Which of these 8 crystals of space group R3m has a maximum zone-centre phonon frequency without LO shift of 240.7 cm⁻¹, within 20.0 cm⁻¹? We calculate the maximum zone-centre phonon frequency without LO shift one candidate at a time, using PBE in VASP.

The table lists the volume per atom for each candidate, from earlier calculations.

```
candidate,volume per atom (Å³)
Y2ScAlN4,12.36
Zn3Ga2O6,11.60
HfTiPb2O6,13.63
TiGe2SnO6,13.36
BiSb7,32.71
LuScBiSb,27.83
ScAgPBr,24.29
GaIn3Bi2As2,33.12
```

Earlier results on crystals of space group R3m are used here. In that group, the maximum zone-centre phonon frequency without LO shift is mostly lower where the volume per atom is larger.

The first run is on Zn3Ga2O6. It gives 618.1 cm⁻¹. The result is above target. We move to a larger volume per atom and pick ScAgPBr (24.29 Å³). Result: 303.6 cm⁻¹. Linear estimate from the last two results: volume per atom near 26.83 Å³. Closest remaining candidate: LuScBiSb, at 27.83 Å³. Result: 206.5 cm⁻¹. Search closed. Based on the results so far and the search rule, the target crystal should have a volume per atom between 24.29 Å³ and 27.83 Å³. No untried candidate falls in that range. The closest result was that of LuScBiSb, at 206.5 cm⁻¹.